The aim is to find, among 12 crystals that contain magnesium, a crystal whose effective hole mass is within 0.070 mₑ of 1.948 mₑ. Each candidate is calculated in turn with PBE in VASP 6.6.1. The structures had been relaxed with PBEsol before these calculations. The band gap of each candidate, known from earlier calculations, is listed below.

| candidate | structure | band gap (eV) |
|---|---|---|
| MgZrO3 | Pnma | 4.09 |
| MgGeN2 | R-3m | 2.47 |
| MgTiCdSnO6 | R3 | 2.64 |
| Mg2CdHgTe4 | Cm | 1.05 |
| MgCd4Te2Se3 | R3m | 0.41 |
| Mg2CdPbF8 | I4/mmm | 3.85 |
| Mg3HgTe3S | Pmm2 | 1.16 |
| MgSc4ZnO8 | F-43m | 3.65 |
| MgCdF4 | P4/mmm | 3.95 |
| MgPbF4 | P4/mmm | 3.76 |
| MgZnS2 | P3m1 | 2.52 |
| MgZn2CdO4 | Amm2 | 0.76 |

Among crystals that contain magnesium, a larger band gap has mostly gone with a larger effective hole mass in earlier results. The choice is guided by this.

For the first candidate, Mg2CdPbF8, the effective hole mass is 2.608 mₑ.

Too high. The next candidate has a smaller band gap: MgTiCdSnO6, at 2.64 eV, gives 1.408 mₑ.

This is too low, so a crystal with a larger band gap follows: MgSc4ZnO8 (3.65 eV), which gives 1.095 mₑ.

The result for MgSc4ZnO8 runs against the rule of thumb and lies further from the target, so more than the band gap matters. We continue. Since the result is too low, we turn to a larger band gap and take MgPbF4 (3.76 eV). It gives 1.911 mₑ.

It is thus the crystal sought, identified after four runs.